Finding the strain along [100] under uniaxial stress that gives ZrS3 (P2_1/m) a chosen uniaxial stress

At which strain along [100] under uniaxial stress does the uniaxial stress of ZrS3 (P2_1/m) reach 2.1 GPa within 0.2 GPa? Determined by calculations with PET-OMat-S+D3(BJ) in UPET. Of all settings, only -2, -1, +1 and +2 % can be used for runs.

Run 1 at +1 %: 1.1 GPa.

As more stretching needs more tensile stress, a value that is too low points to +2 %. That run gives 2.0 GPa. That matches 2.1 GPa within tolerance, and the search stops here, after two runs.